## TaWMo2Si8 (I-4m2): finding the biaxial strain in the (001) plane that gives the wanted volume per atom

The task is to find the biaxial strain in the (001) plane that brings the volume per atom of TaWMo2Si8 (I-4m2) to 14.34 Å³, within 0.03 Å³. Calculations with PBE in VASP 6.6.1 answer it. We restrict the search to 0, +1, +2 and +3 %, since the setup allows runs at these settings only.

Our first run uses +1 % and returns 14.12 Å³.

The current value is too low, and stretching a crystal usually gives it more volume. The next run therefore uses +2 % and returns 14.35 Å³. This lies within the tolerance, and the search closes after two runs.